The question is which of 10 crystals of space group Cmmm has a bulk modulus of 248.39 GPa, within 7.00 GPa. The bulk modulus is calculated with PET-OMAD-S in UPET 0.3.1, one candidate at a time. The volume per atom for each candidate, from earlier calculations:

| candidate | volume per atom (Å³) |
|---|---|
| ZrSiO4 | 10.270 |
| NbAl | 16.428 |
| Si3SnO8 | 8.873 |
| Re2MoO9 | 14.617 |
| Bi4TeSeO4 | 19.058 |
| Y2ScAlN4 | 12.365 |
| K6BrCl5 | 26.848 |
| WMo | 15.527 |
| Ta2MoO8 | 13.743 |
| Pt6Si2Ge | 15.650 |

Earlier results for crystals of space group Cmmm point to a rule that holds for most of them: a larger volume per atom goes with a lower bulk modulus. The candidates were picked on that basis.

The search begins with Si3SnO8, whose bulk modulus is 257.01 GPa. Too high. I moved to a larger volume per atom with ZrSiO4 (10.270 Å³), which gives 243.60 GPa. This is the crystal in question. The search is finished after two runs.